I wanted the biaxial strain in the (001) plane at which Cu2ZnSnSe4 (I-4) has a lattice thermal conductivity at 300 K of 5.6 W/(m K), to within 0.1 W/(m K). To find it, I ran PET-MAD-S 1.6 in UPET. Runs are possible at -2, -1, 0, +1 and +2 % and at no other settings.

I started at −2 %, which gives 5.9 W/(m K).

The next run uses 0 % and gives 5.5 W/(m K). I chose it because the first run, made at the extreme setting, gave a result that was too high, so only settings on one side were left.

This run meets the target. The answer is 0 %, giving 5.5 W/(m K).

Interpolated between runs, 5.6 W/(m K) falls at roughly −0.50 %.